We are looking for a crystal among 9 crystals of three elements whose maximum zone-centre phonon frequency without LO shift is 503.39 cm⁻¹, to within 10.00 cm⁻¹. Each candidate is calculated with HSE06 in the unnamed code, one after the other.

Previous calculations supply the mean nearest-neighbour distance of each candidate. They are summarised in the following table.

```
candidate,mean nearest-neighbour distance (Å)
Al4GaIr5 (P4/mmm),2.5892
PdRuO2 (R-3m),2.0015
CaCd3O4 (Pm-3m),2.3621
ZrWO4 (Pc),2.0375
LaLuSe3 (Pnma),2.8118
Sb2SeO2 (I4/mmm),2.4275
YHfN2 (R-3m),2.3037
Al2Ni3Cu (P4/mmm),2.4478
GaCuO2 (R-3m),1.8884
```

Earlier results for crystals of three elements show that those with a larger mean nearest-neighbour distance mostly have a lower maximum zone-centre phonon frequency without LO shift. We use this to guide the choice of candidates.

For the first candidate, PdRuO2, the result is 704.50 cm⁻¹.

The result is above the target, which points to a crystal with a larger mean nearest-neighbour distance. Next is CaCd3O4 (2.3621 Å), giving 402.84 cm⁻¹.

The last two results define a straight line that reaches the target at a mean nearest-neighbour distance of about 2.2419 Å. Among those left, YHfN2 is closest (2.3037 Å), and its result is 567.94 cm⁻¹.

After three runs, we stop here without a suitable crystal. To meet the target of 503.39 cm⁻¹, the mean nearest-neighbour distance should lie between 2.3037 Å and 2.3621 Å, as both our results and the search rule indicate. No remaining candidate has mean nearest-neighbour distance in that interval. The closest we came was YHfN2, with 567.94 cm⁻¹.